Find one of 11 crystals of two elements whose density is 4.3 g/cm³, within 0.2 g/cm³. You compute the candidates one after another using r2SCAN+rVV10 in the unnamed code.

The mean atomic mass is known for all candidates and appears in the following table.

```
candidate    structure  mean atomic mass (u)
CdO           P4_2/mnm                    64
Al5Ni           I4/mcm                    32
Al3Pt         P6_3/mmc                    69
HfCl4             P2/c                    64
InTe          P6_3/mmc                   121
MnCl3           P3_212                    40
HfO2          P4_2/mnm                    70
Nb2Ni           I4/mcm                    82
Se2C          P4_2/mnm                    57
GaP        zinc blende                    50
CuAg3           I4/mmm                    97
```

Past results for crystals of two elements guide the search. In these crystals a higher mean atomic mass mostly means a higher density.

1. The first candidate is CdO, and its density comes out as 6.4 g/cm³.
2. That is too high, so the next candidate has a lower mean atomic mass: MnCl3, with 40 u. It gives 2.9 g/cm³.
3. A linear estimate from the last two results points to a mean atomic mass near 50 u. The closest remaining candidate is GaP (50 u), which yields 4.2 g/cm³.

The value is close enough to 4.3 g/cm³, so this crystal is the answer.